Which of 8 crystals of space group Cmmm has a Debye temperature of 641 K, within 10 K? To find out, the Debye temperature was calculated for one candidate after another with PBEsol in the unnamed code.

Earlier calculations give the mean nearest-neighbour distance for every candidate, as shown in the following table.

```
candidate  mean nearest-neighbour distance (Å)
SiGeSn2O8                               1.8639
InMoO4                                  1.9746
Sc2BiF9                                 2.0398
IrWO4                                   1.9652
Ta5Mo                                   2.7849
NbMoSi4                                 2.6397
TaW3                                    2.7260
Nb2CuRu                                 2.7363
```

Previous results indicate that, for crystals of space group Cmmm, those with a larger mean nearest-neighbour distance tend to have a lower Debye temperature. I used this to select the candidates.

1. The first candidate is Sc2BiF9, and its Debye temperature comes out as 382 K.
2. As this is too low, a crystal with a smaller mean nearest-neighbour distance was needed, and IrWO4, at 1.9652 Å, gives 437 K.
3. The result falls short of the target, so SiGeSn2O8 was chosen for its smaller mean nearest-neighbour distance (1.8639 Å). It gives 658 K.

The closest result obtained was 658 K, for SiGeSn2O8. According to the trend in the results and the guiding rule, a mean nearest-neighbour distance between 1.8639 Å and 1.9652 Å would be needed, but no candidate left to try had a value in that range, and so the search was brought to an end at this point.